## ZrSiS (P4/nmm): biaxial strain in the (110) plane required for a target density

The aim is the biaxial strain in the (110) plane that brings the density of ZrSiS (P4/nmm) to 5.13 g/cm³, within 0.01 g/cm³. Calculations with PBEsol in GPAW answer this. The accessible settings are limited to -0.8, 0, +0.8 and +1.6 %.

Starting at 0 %, the result is 5.06 g/cm³. The value so far is too low. Since stretching a crystal usually lowers its density, the next setting is -0.8 %, which gives 5.13 g/cm³. This lies within tolerance, so the search stops after two runs.